The aim is to find the biaxial strain in the (001) plane at which the volume per atom of MnFePd6 (Fm-3m) reaches 14.337 Å³, within 0.020 Å³. This is determined by calculations with PBEsol in Quantum ESPRESSO. Calculations can be carried out only at the following settings: -1.5, 0, +1.5 and +3 %.

The initial run is made at 0 % and gives 14.211 Å³. At this stage the result was too low. It is known that stretching a crystal usually gives it more volume. Accordingly, the search moved to +1.5 %, where the calculated value was 14.348 Å³. As this is within the tolerance of the target value, no further runs were made. The search required two runs. An interpolation between the runs gives about +1.38 % for exactly 14.337 Å³.